# Search among crystals that contain scandium for a given maximum zone-centre phonon frequency without LO shift

Which of these 12 crystals that contain scandium reaches a maximum zone-centre phonon frequency without LO shift of 781 cm⁻¹ within 30 cm⁻¹? Running them in turn with MACE-MPA-0 in MACE 0.3.16. Volume per atom of the candidates, from earlier calculations:

\begin{tabular}{lr}
\hline
candidate & volume per atom (Å³) \\
\hline
Sc2SnPbO6 (Pmn2\_1) & 13.0 \\
ScGaO3 (R3) & 11.4 \\
MgSc2HfO6 (R3) & 11.9 \\
MgSc2Si2O8 (P-3c1) & 13.4 \\
ScGa3B4O12 (R32) & 9.6 \\
ScAl2GaO6 (I-42m) & 9.6 \\
ScTaO4 (P2\_1) & 11.2 \\
La2ScAlO6 (R-3) & 12.2 \\
LaScIn2O6 (P-6m2) & 15.1 \\
Sr4ScNbS8 (C2/m) & 25.8 \\
Lu2ScAlO6 (C2/m) & 11.3 \\
ScSiO (R-3m) & 14.9 \\
\hline
\end{tabular}

Among crystals that contain scandium, earlier results link a larger volume per atom to a lower maximum zone-centre phonon frequency without LO shift in most cases. The choice follows this.

Run 1 is Lu2ScAlO6. Its maximum zone-centre phonon frequency without LO shift comes out at 691 cm⁻¹. Too low a result points to a smaller volume per atom, and ScAl2GaO6, at 9.6 Å³, is calculated next, yielding 1007 cm⁻¹. Linear estimate for volume per atom: 10.8 Å³. ScTaO4 is closest among those left, with 11.2 Å³. Value 792 cm⁻¹. That matches the target of 781 cm⁻¹. This is the crystal we looked for.